The aim is to find the biaxial strain in the (0001) plane at which the mean nearest-neighbour distance of HfSe2 (CdI2 type) reaches 2.691 Å, to within 0.002 Å. Calculations with PBE+D3(BJ) in GPAW 26.7.0 are used for this. No settings other than -3, -1.5, 0, +1.5 and +3 % are available for calculation.

First run: 2.658 Å at -1.5 %.

Because stretching a crystal usually moves its atoms apart, a value that is too low points towards +1.5 %. That setting yields 2.680 Å.

A straight line through the last two runs reaches the target at about +3.0 %. The nearest available setting is +3 %, which gives 2.692 Å.

That is close enough to 2.691 Å, and the search finishes here.

Each run mentioned above appears in the following table, earliest first.

| strain (%) | mean nearest-neighbour distance (Å) |
|---|---|
| -1.5 | 2.658 |
| 1.5 | 2.680 |
| 3 | 2.692 |